In this exercise, we search 12 crystals of space group Pm-3m for one with a bulk modulus of 73.75 GPa, to within 3.00 GPa. Each candidate is calculated separately with PET-MAD-S 1.6 in UPET.

The following table shows the mean nearest-neighbour distance for all candidates, known from earlier calculations.

| candidate | mean nearest-neighbour distance (Å) |
|---|---|
| Lu4As3P | 2.8138 |
| Sc3AgN | 2.3774 |
| CsK3F4 | 2.7760 |
| Y3TlP4 | 2.8548 |
| La3TlC | 2.8175 |
| Ba3CdF8 | 2.4920 |
| GeSn3Te4 | 3.1476 |
| Y3MgN | 2.6359 |
| Ge4TeS3 | 2.7971 |
| GaAl3As4 | 2.6424 |
| Li4Mg8Ga3Ag | 2.8390 |
| Ta3NbC4 | 2.2334 |

For crystals of space group Pm-3m, a larger mean nearest-neighbour distance mostly goes with a lower bulk modulus, according to earlier results. This helps us decide which candidate to try. Starting with La3TlC, we get a bulk modulus of 62.52 GPa. The result is below the target. We therefore pick a crystal with a smaller mean nearest-neighbour distance, Ge4TeS3 (2.7971 Å), and get 59.77 GPa. With Ge4TeS3, the result moved the wrong way. The rule of thumb does not always hold, so other things besides the mean nearest-neighbour distance matter. The search continues. We need a higher result, which points to a smaller mean nearest-neighbour distance. CsK3F4, with 2.7760 Å, gives 32.61 GPa. This goes against the rule of thumb: CsK3F4 takes us further from the target. Clearly the mean nearest-neighbour distance is not the only factor, and the search goes on. We need a higher result, which points to a smaller mean nearest-neighbour distance. Y3MgN, with 2.6359 Å, gives 73.85 GPa. The result is within the tolerance, and this crystal is the one the search was after.